# Pressure needed to reach a target lattice parameter c in Si3Ge5 (P3m1)

At which pressure does the lattice parameter c of Si3Ge5 (P3m1) reach 12.703 Å, within 0.020 Å? This is answered here by calculations with Tersoff in LAMMPS. The data set covers the settings 0, 2, 4 and 6 GPa and no others.

At 0 GPa, the starting point, the result is 12.858 Å. The value so far is too high. Since pressure usually shortens the lattice parameters, the next setting to try is 2 GPa, which gives 12.759 Å. The last two results, joined by a straight line, reach the target at about 3.1 GPa. Taking the nearest available setting, 4 GPa, gives 12.669 Å. Between 2 GPa and 4 GPa, two adjacent settings, the computed value passes 12.703 Å, but neither result is within the tolerance. 4 GPa is the closer one, with 12.669 Å. Interpolating linearly, the target would be reached at about 3.2 GPa.